Target: a volume per atom of 14.38 Å³ for SiGePb2C4 (P3m1), within 0.07 Å³, reached by adjusting the pressure. Method: PBE, in GPAW. Within this protocol, a run can be made at each of 0, 5, 10 and 15 GPa, and at no setting outside this list.

Starting at 0 GPa, the result is 14.86 Å³.

The present result is too high, and pressure lowers the volume per atom. This points to 10 GPa as the next setting. There the value comes out at 13.89 Å³.

Assuming a straight-line dependence through the last two runs, the target would be met at about 4.9 GPa. At 5 GPa, the nearest available setting, the result is 14.33 Å³.

The deviation from the target is now within the tolerance. The search therefore ends after three runs.